This search covers 11 arsenic-doped crystals. It looks for a gap between filled and empty levels of 3.7 eV, within 0.2 eV. Each run is an HSE06 calculation in the unnamed code for a single candidate.

The distance to the site's neighbours of each candidate is known from earlier calculations. The values are listed below.

| candidate | crystal structure | defect | mean distance to neighbours (Å) |
|---|---|---|---|
| ZrSiO4 | I4_1/amd | As-doped, cell of 48 atoms | 2.133 |
| AgInTe2 | I-42d | As-doped, cell of 32 atoms | 2.593 |
| Mg2GaCuSe4 | I-42m | As-doped, cell of 40 atoms | 2.505 |
| ZnAg2GeSe4 | I-4 | As-doped, cell of 32 atoms | 2.508 |
| Cu2HgSiTe4 | I-42m | As-doped, cell of 32 atoms | 2.425 |
| Sn3PbTe4 | Cmmm | As-doped, cell of 32 atoms | 2.972 |
| TiO2 | I4_1/amd | As-doped, cell of 30 atoms | 2.431 |
| KPH2O4 | Fdd2 | As-doped, cell of 32 atoms | 1.691 |
| ZnCu2GeSe4 | I-42m | As-doped, cell of 32 atoms | 2.397 |
| AlCuO2 | P6_3/mmc | As-doped, cell of 32 atoms | 2.075 |
| PbTiO3 | P4mm | As-doped, cell of 30 atoms | 2.379 |

Earlier results cover arsenic-doped crystals. Within this group, the gap between filled and empty levels is mostly smaller when the distance to the site's neighbours is larger. This trend guides the next choice.

The first calculation is for As-doped Cu2HgSiTe4. The result is 0.0 eV. Too low. The next pick is As-doped KPH2O4, whose distance to the site's neighbours is smaller, at 1.691 Å. It gives 6.7 eV. Linear estimate: distance to the site's neighbours of about 2.020 Å. Nearest remaining candidate: As-doped AlCuO2, at 2.075 Å. Result: 2.4 eV. After three runs, the search is closed without a result. By the guiding rule and the values obtained, the wanted crystal should have a distance to the site's neighbours between 1.691 Å and 2.075 Å. No remaining candidate has a distance to the site's neighbours in that range. The nearest value came from As-doped AlCuO2, at 2.4 eV.